Which of 12 films that contain oxygen reaches a minimum direct gap of 3.008 eV, within 0.100 eV? To answer this, the minimum direct gap is computed with PBE in Quantum ESPRESSO for one candidate at a time.

Each candidate's mean nearest-neighbour distance has been calculated before, and the table below summarizes these results.

| candidate | crystal structure | film | mean nearest-neighbour distance (Å) |
|---|---|---|---|
| TiO2(001) | I4_1/amd | 7.3 Å | 1.94 |
| TaNbO5(100) | Pmn2_1 | 3.9 Å | 1.86 |
| InCu3O2(0001) | R-3m | 6.5 Å | 1.94 |
| MgTi2O5(001) | Cmcm | 5.1 Å | 1.82 |
| LuYV2O8(100) | I-4m2 | 3.6 Å | 1.80 |
| MgCdSn2O6(0001) | – | 10 Å, Cd at the surface | 2.05 |
| ZrTiO4(100) | C2/m | 10.3 Å | 1.98 |
| SrCO3(001) | Pnma | 4.3 Å | 1.53 |
| Sr2HfO4(010) | Pbam | 10.3 Å | 2.19 |
| LiAlO2(001) | P4_12_12 | 4.7 Å | 1.74 |
| ZnO(10-10) | wurtzite | 11.4 Å | 1.94 |
| Ta2O5(010) | Pmmn | 6.6 Å | 1.94 |

Since, among films that contain oxygen, the minimum direct gap has mostly been smaller where the mean nearest-neighbour distance is larger, the workflow takes this into account when choosing the next candidate.

1. The first calculation, for MgCdSn2O6(0001), yields 2.097 eV.
2. This is too low, so the next candidate should have a smaller mean nearest-neighbour distance. The choice is TaNbO5(100), whose mean nearest-neighbour distance is 1.86 Å, and it gives 2.861 eV.
3. Drawing a straight line through the two most recent results places the target near a mean nearest-neighbour distance of 1.82 Å. The nearest remaining crystal is MgTi2O5(001), at 1.82 Å, which yields 3.074 eV.

This crystal is therefore the one the search was looking for, and the search ends after three runs.